This entry determines the strain along a shortest lattice vector under uniaxial stress at which WSeS (single layer) attains a minimum direct gap of 2.00 eV, within a tolerance of 0.01 eV. The calculations use GFN1-xTB and were run in tblite. The available settings are restricted to -0.75, 0, +0.75 and +1.5 %, and no intermediate values can be computed.

Starting at 0 %, one obtains 2.10 eV.
The result lies above the target. To establish which way to move, a second run is made at +1.5 %, yielding 2.00 eV.
This value lies within the tolerance, so no further runs are needed.